Search among crystals of space group Cm that contain oxygen for a target Debye temperature

Among 12 crystals of space group Cm that contain oxygen, a crystal with a Debye temperature of 324.91 K (tolerance 10.00 K) is sought. Each candidate is calculated separately with SevenNet-l3i5 in SevenNet. The mean atomic mass of each candidate is already known and is listed below.

```
candidate	mean atomic mass (u)
Y2SiGeO7	35.50
Sc2SiGeO7	27.51
Mg4Zn3O7	28.95
MgZn3Cd2O6	45.10
In4Si2GeSnO14	42.31
Zn4CdCuO6	44.46
In2SiGeO7	40.21
Mg2Ti3SnO10	29.43
La2SiGeO7	44.59
Hf2TiNbO8	52.15
Zn3CuO4	40.46
MgZn6CdO8	41.06
```

Selection rule, valid for crystals of space group Cm that contain oxygen: a higher mean atomic mass mostly indicates a lower Debye temperature, according to earlier results. For Y2SiGeO7, the first crystal calculated, the Debye temperature comes out as 480.62 K. To lower the result, La2SiGeO7 is chosen, whose mean atomic mass is higher (44.59 u). Its value is 356.32 K. The two most recent results, on a straight line, reach the target at a mean atomic mass of approximately 46.89 u. Calculated next: MgZn3Cd2O6 (45.10 u), with 327.62 K. The value lies within the tolerance around the target of 324.91 K, so this crystal is the one sought.